**Reaching a wanted mean nearest-neighbour distance in MgPbSeS (R3m): a scan of the biaxial strain in the (11-20) plane**

At which biaxial strain in the (11-20) plane does the mean nearest-neighbour distance of MgPbSeS (R3m) come to 2.713 Å, within 0.005 Å? This is answered with calculations using LDA in SIESTA 5.4.2. The choice is limited to -2.4, -1.6, -0.8 and 0 %, because runs were possible only at these settings.

The search begins at −0.8 %, and the result there is 2.724 Å.

Up to this point the value was too high. It is known that stretching a crystal usually moves its atoms apart, so the search moved to −1.6 % and obtained 2.698 Å. Settings −1.6 % and −0.8 % are neighbours, and their results bracket 2.713 Å. Since neither result falls within the tolerance, no setting was found. The closest result, 2.724 Å, belongs to −0.8 %. A linear estimate places the target at about −1.14 %.